**Adjusting the strain along [0001] under uniaxial stress to obtain a given lattice thermal conductivity at 300 K in GaCuO2 (R-3m)**

This section describes how I searched for the strain along [0001] under uniaxial stress at which the lattice thermal conductivity at 300 K of GaCuO2 (R-3m) equals 22.0 W/(m K) within 0.1 W/(m K), with calculations at the PET-OMat-S+D3(BJ) level in UPET. Only 0, +1.2, +2.4 and +3.6 % can be used as settings.

At 0 %, the first calculation yields 22.4 W/(m K).

First run: an extreme setting, and the value is too high. There is nothing further out in that direction, so the search moves the other way. +1.2 % gives 22.3 W/(m K).

The change was in the right direction but too small. Going further, to +3.6 %, gives 21.2 W/(m K).

A straight line through the last two runs reaches the target at about +1.9 %. The nearest available setting is +2.4 %, which gives 21.8 W/(m K).

I could not find a setting within the tolerance. The target of 22.0 W/(m K) falls between the results for the adjacent settings +1.2 % and +2.4 %. The nearest result is that of +2.4 %, 21.8 W/(m K). Linear interpolation between the two gives an estimate of about +1.9 % for the target.